Using VASP 6.6.1 and PBE, we look for the strain along [001] under uniaxial stress at which the calculated volume per atom of SrNb2PbO6 (P4/mmm) equals 13.364 Å³, allowing a deviation of 0.010 Å³. Keep in mind that runs are available only at -2, -1, 0, +1 and +2 %, so the answer has to be one of these values.

The first calculation, at -1 %, yields 13.438 Å³. Our current result is too high, and we know that stretching a crystal usually gives it more volume. This tells us which side of the range to search, and the next run, with -2 %, gives 13.371 Å³. This result is within the tolerance, which completes the search.